Among 16 crystals that contain bismuth, one with a formation energy of −0.4085 eV/atom, within 0.0900 eV/atom, is sought. Candidates are calculated one at a time with LDA in CP2K 2026.2. The following table gives, for each candidate, the mean nearest-neighbour distance obtained in earlier calculations.

```
candidate    structure  mean nearest-neighbour distance (Å)
Al2BBiO6            C2                               1.6238
BiSbTeSe2         P2/m                               2.8852
In2BiSb           P4mm                               3.0065
AlBi3O6             R3                               2.0456
BiSbSe3            R3m                               2.8501
In2GeBi2Te7      P-3m1                               2.9727
SnBiSbS4         I-4m2                               2.7415
GeBi2Te2Se2       Imm2                               2.7354
BiSe         rock salt                               3.0184
Al4BiSb3          Pmm2                               2.6498
MgPbBi2         P4/mmm                               3.2611
Bi3SbS6            R3m                               2.7485
Bi4Te3Se3         C2/m                               2.9394
Ge2BiSbTe5         R3m                               2.9361
GaInBi2O6        P-6m2                               2.0832
AlBiO3          I4/mcm                               2.0010
```

Earlier results for crystals that contain bismuth show that those with a larger mean nearest-neighbour distance mostly have a higher formation energy. The choice of candidate follows this rule.

First, AlBiO3 is calculated, giving −2.2683 eV/atom.

This result is too low, so a crystal with a larger mean nearest-neighbour distance is taken next: In2BiSb, with a mean nearest-neighbour distance of 3.0065 Å. It gives 0.0015 eV/atom.

Drawn through the last two results, a straight line meets the target at a mean nearest-neighbour distance of about 2.8249 Å. Nearest among those left is BiSbSe3, at 2.8501 Å. It yields −0.2756 eV/atom.

A straight line through the last two results puts the target at a mean nearest-neighbour distance of about 2.7751 Å. Of the crystals left, Bi3SbS6 comes nearest, at 2.7485 Å, and gives −0.3684 eV/atom.

The result meets the target of −0.4085 eV/atom within the tolerance, so this is the crystal sought.